Among 11 crystals that contain tellurium, I want the one whose band gap comes to 1.06 eV within 0.08 eV. The band gap is calculated with HSE06 in the unnamed code, candidate by candidate. Before these calculations I had relaxed all crystal structures with r2SCAN.

The candidates with their known mean atomic mass:

```json
[
  {"candidate": "Zn5Hg2Te6Se", "structure": "Imm2", "mean atomic mass (u)": 112},
  {"candidate": "Lu2SnTe", "structure": "I-42d", "mean atomic mass (u)": 149},
  {"candidate": "Y5AuTe4", "structure": "I4/m", "mean atomic mass (u)": 115},
  {"candidate": "Pt4GeTe5", "structure": "R-3m", "mean atomic mass (u)": 149},
  {"candidate": "ZnTe", "structure": "rock salt", "mean atomic mass (u)": 96},
  {"candidate": "CrIn2TeO8", "structure": "Cmmm", "mean atomic mass (u)": 45},
  {"candidate": "Li2YSbTeSe3", "structure": "Pm", "mean atomic mass (u)": 74},
  {"candidate": "AlCd2AgTe4", "structure": "Pm", "mean atomic mass (u)": 109},
  {"candidate": "BaMo3Te3", "structure": "P6_3/m", "mean atomic mass (u)": 115},
  {"candidate": "Ga2TlCuTe4", "structure": "I-42m", "mean atomic mass (u)": 115},
  {"candidate": "Sr2NiTeO6", "structure": "C2/m", "mean atomic mass (u)": 46}
]
```

In earlier results for crystals that contain tellurium, mean atomic masses and band gaps mostly move in opposite directions, a higher mean atomic mass with a smaller band gap. That guides which candidate I try.

1. For Li2YSbTeSe3, the first candidate, the band gap is 1.49 eV.
2. The result is too high. Next is AlCd2AgTe4, with a mean atomic mass of 109 u, which is higher. It gives 1.05 eV.

This is the crystal I was looking for, and the search ends after two runs.